For InSb (zinc blende), the strain along [111] under uniaxial stress that gives a mean nearest-neighbour distance of 2.8019 Å, within 0.0010 Å, is sought here with PBEsol in Quantum ESPRESSO 7.5. Calculations can be carried out only at the following settings: -1.6, -0.8, 0, +0.8 and +1.6 %.

A first run at 0 % yields 2.8201 Å. So far the result is too high, and stretching a crystal usually moves its atoms apart. This points to −0.8 % as the next setting, which yields 2.8118 Å. Next, a linear estimate through the last two runs gives about −1.75 %, so the run is made at −1.6 %, the nearest available. It gives 2.8024 Å. That result lies within the tolerance, so the search stops here after three runs.

The table below gives every run from this study in the order it was carried out.

| strain (%) | mean nearest-neighbour distance (Å) |
|---|---|
| 0 | 2.8201 |
| −0.8 | 2.8118 |
| −1.6 | 2.8024 |